## Finding the right share of P replaced by As for a chosen lattice parameter a in MoP2 (C2/m)

At which share of P replaced by As does the lattice parameter a of MoP2 (C2/m) reach 8.4300 Å, within 0.0300 Å? Calculations with PBEsol in GPAW 26.7.0 can answer this. Runs were possible at a fixed set of settings only. These were 0, 25, 50, 75 and 100 %.

We start at 25 %. The result is 8.5953 Å. The result is above the target. We need a second point to learn the direction. At 75 %, we get 8.9034 Å. That step went the wrong way. So we try 0 %, on the other side. It gives 8.4485 Å. The value is within the tolerance. No further runs are needed.